Which of 10 crystals that contain zinc has a formation energy of -2.548 eV/atom, within 0.100 eV/atom? The candidates were calculated one at a time with LDA in GPAW to answer this.

Each candidate's mean atomic mass, available before the search, appears in the table below.

```
candidate           mean atomic mass (u)
CsZnBP2O8 (P-1)                     30.7
ZnCu2O4 (I4_1/amd)                  36.6
Zn3HgS4 (P-4m2)                     65.6
MgZnCu2 (Heusler)                   54.2
Zn2AsBr (R3m)                       71.4
Zn2PdRu (Pmm2)                      84.6
SrZnSbF (P4/nmm)                    73.4
MgSc4ZnO8 (F-43m)                   28.4
Mg2Zn4CdCuO8 (Pm)                   38.4
Mn4Zn3Pd (Im-3m)                    65.3
```

Earlier results for crystals that contain zinc show that those with a higher mean atomic mass mostly have a higher formation energy, and this guided the choice of candidates. The search begins with Zn2PdRu, which gives a formation energy of -0.116 eV/atom. The value is too high, which points to a crystal with a lower mean atomic mass, and Mg2Zn4CdCuO8, whose mean atomic mass is 38.4 u, yields -1.775 eV/atom. To bring the value down, the search moves to a lower mean atomic mass and takes MgSc4ZnO8 (28.4 u), which gives -3.457 eV/atom. A linear estimate from the two latest results places the target near a mean atomic mass of 33.8 u, so ZnCu2O4, whose mean atomic mass of 36.6 u is the closest among those remaining, is next. It gives -0.936 eV/atom. A linear estimate based on the last two results suggests a mean atomic mass of about 31.4 u. The nearest remaining candidate is CsZnBP2O8, at 30.7 u, with a result of -2.513 eV/atom. The value is close enough to -2.548 eV/atom to identify this crystal as the one sought, after five runs.